Finding the biaxial strain in the (0001) plane that gives Ag3AsSe3 (R3c) the minimum direct gap we want

This example shows how to search for the biaxial strain in the (0001) plane that brings the minimum direct gap of Ag3AsSe3 (R3c) to 1.132 eV, within 0.010 eV. Each run is a PBE calculation in VASP 6.6.1. Runs are possible at -3, -2, -1 and 0 %, and at no other settings in between or beyond these.

Starting at 0 %, we obtain 1.231 eV. Our first run sat at one end of the range of settings, and the value it gave was too high. The only way forward is towards the other end, so we try -2 % next and obtain 1.042 eV.

Using a linear estimate based on the last two runs, the target should lie at about -1.0 %. We try -1 %, the nearest available setting, which gives 1.136 eV. That falls within the tolerance, and the search is complete.